The density of WMo (CsCl type) is to be brought to 14.50 g/cm³, within 0.03 g/cm³, by adjusting the biaxial strain in the (001) plane. Each run is an r2SCAN calculation in VASP 6.6.1. The settings open to calculation are restricted to -1, 0, +1 and +2 %.

Starting at 0 %, one obtains 14.68 g/cm³.

Given that stretching a crystal usually lowers its density, a value that is too high points towards +2 %. The run at that setting gives 14.30 g/cm³.

From the last two runs, a linear estimate puts the target at about +0.9 %. At +1 %, the nearest setting to this, the result is 14.49 g/cm³.

This falls within the tolerance of the target, so the search ends.